# Searching crystals that contain gallium for a crystal with a wanted density

Using VASP with PBEsol, we calculate the density of 15 crystals that contain gallium, one at a time, until one reaches 8.73 g/cm³ within 0.20 g/cm³.

The mean atomic mass is already known for each candidate and is listed below.

```
candidate              mean atomic mass (u)
Rb3Ga4TlTe4Se4 (C222)                 97.87
GaBO3 (R-3c)                          25.71
GaInAsP (Pmc2_1)                      72.61
GaIn6As5P2 (R3m)                      85.37
AlGa2N3 (R3)                          34.74
AlGa4In3As8 (Pm)                      78.11
GaHg2BC2 (P-6m2)                      84.29
GaInSbAs (Ima2)                       95.31
Al2Ga3Sb3P2 (Cm)                      69.04
Ga3Hg (P6_3/mmc)                     102.44
GaB3SbP3 (R3m)                        39.60
AlGa5P6 (P31m)                        46.79
GaSb (zinc blende)                    95.74
Al5GaN6 (P-6m2)                       24.06
GaAgSnS4 (I-4)                        60.65
```

We are guided by a trend from earlier results for crystals that contain gallium: a higher mean atomic mass mostly comes with a higher density.

Starting with Al2Ga3Sb3P2, we obtain a density of 4.58 g/cm³. The result is below the target. Next is Ga3Hg, with a higher mean atomic mass of 102.44 u, giving 8.74 g/cm³. This is the crystal we were after, which completes the search.